Which of 10 crystals of three elements has a band gap of 1.8 eV, within 0.1 eV? The band gap is calculated with PBEsol+D3 in GPAW, one candidate at a time. Geometries come from an earlier relaxation with PBEsol.

Each candidate's mean atomic mass is known in advance and listed below.

| candidate | mean atomic mass (u) |
|---|---|
| CaZn3O4 (P3m1) | 37.5 |
| AlAgS2 (I-42d) | 49.7 |
| CaCO3 (R-3c) | 20.0 |
| Cd2SnO4 (Pbam) | 58.2 |
| Al4Sb3As (Amm2) | 68.5 |
| MgCd2Te3 (P3m1) | 105.3 |
| Mg2ZnO3 (C2/m) | 27.0 |
| Ga3AsP2 (P3m1) | 57.7 |
| Ga2InP3 (P3m1) | 57.9 |
| AlCu6Ge (Pmm2) | 60.1 |

Earlier results for crystals of three elements show that those with a higher mean atomic mass mostly have a smaller band gap. This guides the choice.

With MgCd2Te3 as the starting point, the result is 1.0 eV. That is too low, so a crystal with a lower mean atomic mass is next: Al4Sb3As, whose mean atomic mass is 68.5 u. It gives 0.5 eV. Contrary to the rule of thumb, Al4Sb3As takes the result away from the target, showing that mean atomic mass is not the whole story. Searching continues. Since the result falls short of the target, AlAgS2 follows, with a lower mean atomic mass of 49.7 u, and yields 1.8 eV. With a result matching 1.8 eV, this crystal is the one looked for. It took three runs.